Search over pressure for HfTi2TaSi4 (Pmm2). Target density: 7.691 g/cm³ within 0.030 g/cm³. Each run is a PBE calculation in VASP. Calculations can be done for 0, 3, 6 and 9 GPa and for no other settings.

First setting 0 GPa. The value comes out as 7.438 g/cm³. Current value: too low. Since pressure raises the density, the search moves toward 3 GPa. The run at 3 GPa gives 7.633 g/cm³. The change was in the right direction. A further step to 6 GPa gives 7.792 g/cm³. The search ends without a match. Settings 3 GPa and 6 GPa bracket the target of 7.691 g/cm³. Neither is close enough. 3 GPa comes closest, with 7.633 g/cm³. Interpolating between the two gives about 4.1 GPa.